# Determination of the share of Ti replaced by Hf at which ZrTi3O8 (C222) attains a prescribed lattice parameter c

The following question is considered: at which share of Ti replaced by Hf is a lattice parameter c of 5.6156 Å obtained for ZrTi3O8 (C222), within 0.0100 Å? It is answered by calculations with PBE+U in SIESTA 5.4.2. The settings open to calculation are restricted to 0, 33.3, 66.7 and 100 %.

The first run, at 100 %, gives 5.6892 Å. A value that is too high was obtained in the first run, which used the end point of the range of settings. The remaining settings all lie on one side of it, and 66.7 % is taken next. It gives 5.6400 Å.

The change was in the right sense but insufficient. A run further on, at 0 %, follows and yields 5.5280 Å. With the target enclosed by the runs at 0 % and 66.7 %, the intermediate setting 33.3 % is chosen next. It gives 5.5831 Å. The search ends without a setting that satisfies the tolerance. The target of 5.6156 Å is enclosed by the results for 33.3 % and 66.7 %, two neighbouring settings, and the smaller deviation is found at 66.7 %, where the value is 5.6400 Å. Linear interpolation places the target at about 52 %.